**Screening crystals that contain zinc for a target minimum direct gap**

This study searches among 15 crystals that contain zinc for one with a minimum direct gap of 1.738 eV, to within 0.070 eV, calculating candidates one by one with PBE+D3(BJ) in Quantum ESPRESSO. The calculations start from structures that had previously been relaxed with PBEsol. The mean atomic mass of each candidate is known beforehand and appears in the table below.

<table>
<tr><th>candidate</th><th>structure</th><th>mean atomic mass (u)</th></tr>
<tr><td>Zn7Se3S4</td><td>R3m</td><td>59</td></tr>
<tr><td>MgZn2O3</td><td>I-4m2</td><td>34</td></tr>
<tr><td>Zn2SeS</td><td>Cm</td><td>60</td></tr>
<tr><td>CaZn5O6</td><td>R3</td><td>39</td></tr>
<tr><td>MgZnO2</td><td>R-3m</td><td>30</td></tr>
<tr><td>Zn3SeS2</td><td>P3m1</td><td>57</td></tr>
<tr><td>Zn3CdTe3Se</td><td>Pmm2</td><td>96</td></tr>
<tr><td>ZnGeAs2</td><td>I-42d</td><td>72</td></tr>
<tr><td>MgZnO2</td><td>C2/m</td><td>30</td></tr>
<tr><td>MgZnCd2S4</td><td>P222_1</td><td>55</td></tr>
<tr><td>Zn8Se3S5</td><td>P3m1</td><td>58</td></tr>
<tr><td>ZnS</td><td>P6_3mc</td><td>49</td></tr>
<tr><td>Zn3Hg2SeS4</td><td>Imm2</td><td>80</td></tr>
<tr><td>MgZn7Te8</td><td>Pm</td><td>94</td></tr>
<tr><td>Zn4CdS5</td><td>R3m</td><td>53</td></tr>
</table>

The search is guided by a trend seen in earlier results for crystals that contain zinc, where a higher mean atomic mass mostly comes with a smaller minimum direct gap.

The search starts with ZnGeAs2. Its calculated minimum direct gap is 0.202 eV.

The result lies below the target, so the next choice is MgZnO2 (R-3m), with a lower mean atomic mass of 30 u. This gives 3.007 eV.

A straight line through the last two results puts the target at a mean atomic mass of about 49 u. Of the crystals left, ZnS comes nearest (49 u), and it gives 2.231 eV.

A straight line through the last two results puts the target at a mean atomic mass of about 61 u. Of the candidates left, Zn2SeS (60 u) comes nearest, and it gave 1.707 eV.

The result falls within the tolerance, so this crystal is the one sought, found after four runs.